Finding the strain along [110] under uniaxial stress at which GaInAs2 (P-4m2) reaches a target mean nearest-neighbour distance

The task is to tune the strain along [110] under uniaxial stress for GaInAs2 (P-4m2) until its mean nearest-neighbour distance is 2.5438 Å, give or take 0.0007 Å. Each run is a PBE+D3(BJ) calculation in SIESTA. Only -1.5, 0, +1.5 and +3 % can be used as settings.

The first run is at 0 %. It gives 2.5345 Å. So far the value is too low. Physics helps here: stretching a crystal usually moves its atoms apart. The next run therefore uses +1.5 % and gives 2.5390 Å. The last two runs define a straight line. It meets the target at roughly +3.1 %. At +3 %, the nearest setting, we get 2.5442 Å. The tolerance is met, and no further run is needed.